Which of 14 crystals that contain germanium has a longitudinal speed of sound of 7.316 km/s, within 0.100 km/s? Longitudinal speed of sound is calculated for one candidate at a time with PET-OMAD-S in UPET. The volume per atom of each candidate is known from earlier calculations:

```
candidate        structure  volume per atom (Å³)
GePb2C               P-4m2                  24.5
Si2Ge3Pb                Cm                  24.2
Cd2SiGeAs2P2            C2                  22.9
Li7Ge2                Cmmm                  14.8
Pd2SiGe             Pmc2_1                  15.2
ZrPtGe        half-Heusler                  19.2
SiGe                 P-6m2                  21.2
Ge2SnN4               Imma                  11.0
Ti3WSi2Ge2            Pmm2                  15.0
Li2Ge5              P4/mbm                  16.3
RuMoGe2               P2_1                  14.6
Ge7C                 P-43m                  19.6
GeC              rock salt                  10.2
SiGe3S8               R-3m                  18.3
```

Trend used for selection, valid for crystals that contain germanium: a larger volume per atom usually goes with a lower longitudinal speed of sound, according to earlier results.

The search starts with Ge7C, which gives 5.030 km/s.

Since the value is below the target, GeC is chosen for its smaller volume per atom (10.2 Å³). Result: 7.297 km/s.

This crystal is the one that was looked for.